Finding the right pressure for the volume per atom of LuMn4Al8 (I4/mmm)

The volume per atom of LuMn4Al8 (I4/mmm) should come to 13.78 Å³, within 0.03 Å³. The question is which pressure achieves this, and PBEsol calculations in GPAW settle it. The calculations could be run only at 0, 2, 4 and 8 GPa.

At 0 GPa, the first calculation yields 14.16 Å³. A known effect guides the next step: pressure lowers the volume per atom. The value so far is too high. So the search moves to 4 GPa. That run gives 13.79 Å³. This meets the target closely enough, and the search ends.